**Searching crystals that contain copper for a chosen shear modulus**

Using LAMMPS 22 Jul 2025 with EAM, the shear modulus is calculated for one candidate at a time, to find which of 12 crystals that contain copper has a value of 11.97 GPa, within 1.00 GPa.

For each candidate, the volume per atom has been calculated before, and the values are given in the table below.

| candidate | structure | volume per atom (Å³) |
|---|---|---|
| AlCu3Ag | R3m | 14.199 |
| NiCu2Pt | C2/m | 11.711 |
| NiCu7 | Cmmm | 11.716 |
| Ti3Cu4W | I4mm | 14.701 |
| CoCu | I4_1/amd | 11.422 |
| TaCu5 | P6_322 | 12.321 |
| Co2Cu4Pt | R3m | 12.033 |
| Al6NiCuPt2 | P3m1 | 15.841 |
| Co2CuPt | Pmmm | 11.920 |
| Cu4AgPt | Cm | 13.033 |
| CoNi2Cu | R-3m | 11.177 |
| Co9Cu5 | P3m1 | 11.385 |

Among crystals that contain copper, the shear modulus has mostly been found to decrease as the volume per atom becomes larger in earlier results, so this helped decide which candidate to try next. Cu4AgPt is calculated first, with a result of 28.42 GPa. Since the result is above the target, a crystal with a larger volume per atom is chosen next. This is AlCu3Ag, whose volume per atom is 14.199 Å³, and it gives 27.22 GPa. This is too high, so the next candidate has a larger volume per atom: Al6NiCuPt2, with 15.841 Å³. It gives 11.68 GPa. This result is close enough to the target of 11.97 GPa, so the search ends with this crystal after three runs.